At which strain along [001] under uniaxial stress does the volume per atom of ZrSnSe4 (C2/m) reach 25.175 Å³, within 0.020 Å³? Calculations with PBE+D3(BJ) in GPAW 26.7.0 answer this. Runs could be performed at -1, 0, +1 and +2 % and at no other settings.

To begin with, a run at 0 % gives 25.069 Å³. The value so far was too low. Since stretching a crystal usually gives it more volume, the next run moved to +1 %, which gave 25.171 Å³. The result falls within the tolerance, which concluded the search.